# A chosen work function sought among films with (100) faces

Which of 11 films with (100) faces has a work function of 6.768 eV within 0.030 eV? Work function is calculated one candidate at a time with LDA in Quantum ESPRESSO. Each candidate's mean nearest-neighbour distance is already known from earlier calculations:

\begin{tabular}{lrrr}
\hline
candidate & crystal structure & film & mean nearest-neighbour distance (Å) \\
\hline
Ni6Pt(100) & C2/m & 5.0 Å & 2.377 \\
WP(100) & Pnma & 5.7 Å & 2.414 \\
CoNi2Pd3(100) & C2/m & 19.2 Å & 2.520 \\
Ag2PdSn(100) & Pmmn & 9.3 Å & 2.736 \\
Al2Cu(100) & I4/mcm & 5.9 Å & 2.455 \\
Co4Ru3(100) & C2/m & 12.4 Å & 2.415 \\
TaAl2Ni(100) & I-4m2 & 5.6 Å & 2.566 \\
P3N5(100) & Imm2 & 6.5 Å & 1.627 \\
Ni3Mo(100) & Pmmn & 6.2 Å & 2.436 \\
Pt2SiGe(100) & Pmn2\_1 & 7.2 Å & 2.387 \\
Nb2W3Mo2(100) & C2/m & 9.9 Å & 2.659 \\
\hline
\end{tabular}

In earlier results for films with (100) faces, mean nearest-neighbour distances and work functions mostly move in opposite directions: a larger mean nearest-neighbour distance usually means a smaller work function. This guides the choice.

1. Candidate 1 is Nb2W3Mo2(100), with a work function of 4.140 eV.
2. Since the result falls short, the next pick has a smaller mean nearest-neighbour distance: Ni6Pt(100) at 2.377 Å, yielding 5.027 eV.
3. Below the target, so a smaller mean nearest-neighbour distance is tried next. P3N5(100), at 1.627 Å, gives 6.776 eV.

This crystal is the one looked for, and the search ends here.